For InP (zinc blende), the biaxial strain in the (111) plane required for a volume per atom of 27.0 Å³ within 0.1 Å³ is located by successive GFN1-xTB runs in tblite. Calculations are available only at the following settings: -1, 0, +1 and +2 %.

The search starts at 0 %, giving 26.7 Å³. The current value is too low. Since stretching a crystal usually gives it more volume, the next run uses +1 % and gives 27.0 Å³. As this is within tolerance of the target value, no further runs are needed.